Selecting one of the crystals of space group Pmn2_1 by its band gap

The band gap is to be calculated with rVV10 in VASP, one crystal at a time, until one of 10 crystals of space group Pmn2_1 is found with a value of 0.49 eV, within 0.06 eV.

The volume per atom of each candidate is known from earlier calculations and is listed in the table below.

| candidate | volume per atom (Å³) |
|---|---|
| Pd2GeSn | 18.883 |
| WTe2 | 27.222 |
| PbO | 19.512 |
| GeSnO2 | 18.635 |
| GeSnS2 | 24.025 |
| GeSnSe2 | 27.020 |
| SnO | 19.597 |
| GeSnTe2 | 32.118 |
| Sn2SeS | 27.515 |
| Ge2SeS | 23.563 |

A guide for the search comes from earlier results for crystals of space group Pmn2_1. Within this group, a larger volume per atom mostly goes with a smaller band gap.

Candidate 1 is WTe2, giving 0.00 eV. The value is too low, so the search turns to a smaller volume per atom: Ge2SeS, at 23.563 Å³, gives 0.98 eV. The straight line through the two latest results reaches the target at a volume per atom near 25.392 Å³, so GeSnS2, at 24.025 Å³ the nearest remaining choice, is calculated next. It gives 0.88 eV. Since the value is too high, the next crystal should have a larger volume per atom. The choice is GeSnSe2, at 27.020 Å³, and it yields 0.52 eV. The deviation is within the tolerance. The crystal sought has therefore been found after four runs.